The search is among 12 crystals of space group P3m1. The target is a Grüneisen parameter of 1.115, within 0.030. Calculations are made singly, with PBEsol in VASP 6.6.1.

For each candidate, Debye temperature has already been calculated. The results are given in the table.

```
candidate  elastic Debye temperature (K)
CaGeBH                               577
GaIn2P3                              326
MgCdSe2                              200
InB2N3                               705
GaInBP3                              415
Al2SbAs                              316
MgZnTe2                              194
Al2GaSb3                             272
Ga2SbAs                              278
MgZnSe2                              246
In2SbAs                              206
InBP2                                398
```

For crystals of space group P3m1, earlier results indicate that Debye temperature and Grüneisen parameter mostly rise together. The candidates are chosen with this in mind.

The first candidate is InB2N3. Its Grüneisen parameter comes out as 1.680. The value is too high. The next candidate, GaInBP3, has a lower Debye temperature (415 K). For it, 0.811 is obtained. From a straight line through the last two results, about 516 K is expected for the Debye temperature. CaGeBH is nearest among those left, with 577 K. It gives 1.130. The target of 1.115 is met by this crystal. The search stops here.